# Ir (fcc): finding the share of Ir replaced by Ni for a given bulk modulus

We seek the share of Ir replaced by Ni at which Ir (fcc) has a bulk modulus of 303 GPa (tolerance 8 GPa). The bulk modulus is calculated with PBE, using VASP. Restrict the search to 0, 25, 50, 75 and 100 %, since these are the only settings at which runs can be carried out.

The first run, at 100 %, gives 196 GPa. Since the first run was already at an end of the range and came out too low, all remaining settings lie on one side. 75 % is next and gives 238 GPa. A linear estimate from the last two runs puts the target near 36 %. We take the closest setting, 25 %, and obtain 301 GPa. This is within the tolerance of the target, so the search ends here.